Th2P2SeS (P2_1/m): adjusting pressure to reach a given density

The question is which pressure gives Th2P2SeS (P2_1/m) a density of 8.050 g/cm³, allowing a deviation of 0.020 g/cm³. I answer it with MACE, at the MACE-MPA-0 level. Only the settings 0, 1, 2, 3 and 4 GPa are open to calculation.

I start at 0 GPa and obtain 7.984 g/cm³. The value so far is too low. Since pressure raises the density, I move to 1 GPa, which gives 8.064 g/cm³.

This meets the target of 8.050 g/cm³ within the tolerance, so no further run is needed. Interpolation between the runs puts exactly 8.050 g/cm³ at about 0.83 GPa.